## A crystal with the target mean nearest-neighbour distance among crystals of space group P-4m2

To find which of 12 crystals of space group P-4m2 has a mean nearest-neighbour distance of 1.91 Å within 0.03 Å, I calculated the candidates one by one with MACE-MPA-0 in MACE. The mean atomic mass of each candidate is already known and is listed in the following table.

```json
[
  {"candidate": "CsZrCuN2", "mean atomic mass (u)": 63},
  {"candidate": "ScInCdC2", "mean atomic mass (u)": 59},
  {"candidate": "Ca3Zr3In2C2", "mean atomic mass (u)": 65},
  {"candidate": "GaInAs2", "mean atomic mass (u)": 84},
  {"candidate": "In4SbAsP2", "mean atomic mass (u)": 90},
  {"candidate": "LaNbO4", "mean atomic mass (u)": 49},
  {"candidate": "Mg4Te3Se", "mean atomic mass (u)": 70},
  {"candidate": "GaAl3N4", "mean atomic mass (u)": 26},
  {"candidate": "Ti2Pt2SnPb", "mean atomic mass (u)": 135},
  {"candidate": "ZnHgTeS", "mean atomic mass (u)": 106},
  {"candidate": "Zr2HfGeS8", "mean atomic mass (u)": 58},
  {"candidate": "HfV3O8", "mean atomic mass (u)": 38}
]
```

In earlier results for crystals of space group P-4m2, the ones whose mean atomic mass is higher mostly have a mean nearest-neighbour distance that is larger. This trend, which I apply only within crystals of space group P-4m2, guided the choice.

For the first candidate, GaInAs2, the calculation gives 2.58 Å.

The value is above the target. Moving to a lower mean atomic mass, I calculated GaAl3N4, whose mean atomic mass is 26 u, and found 1.91 Å.

This crystal is therefore the one I was looking for.